At what pressure does the density of TaC (P3m1) come to 11.95 g/cm³, to within 0.02 g/cm³? I looked for it with PBEsol, run in the unnamed plane-wave code. The settings available to me are 0, 2, 4, 6 and 8 GPa, and nothing in between.

The first run, at 0 GPa, gives 11.67 g/cm³. The current value is too low. The relevant fact here is that pressure raises the density. Following it, the next setting is 4 GPa. That run gives 11.87 g/cm³. Drawing a straight line through the last two points puts the target near 5.6 GPa. The nearest setting I can use is 6 GPa. It gives 11.96 g/cm³. That is close enough to the target of 11.95 g/cm³, and I stopped there.